Target: a maximum zone-centre phonon frequency without LO shift of 290.64 cm⁻¹ for K4ZnBiAs (R3m), with a tolerance of 0.40 cm⁻¹. We vary the biaxial strain in the (10-10) plane and calculate each case with PBE in the unnamed plane-wave code. The settings we can actually compute are -1, -0.5, 0, +0.5 and +1 %, and no others.

We start at 0 % and get 286.28 cm⁻¹. That is too low. One run does not tell us which way to go, so we try -0.5 % next and get 288.42 cm⁻¹. Drawing a line through the last two points puts the target near -1.02 %. We take -1 %, the closest option, and get 290.61 cm⁻¹. This is close enough to 290.64 cm⁻¹, within the tolerance. The search ends after three runs.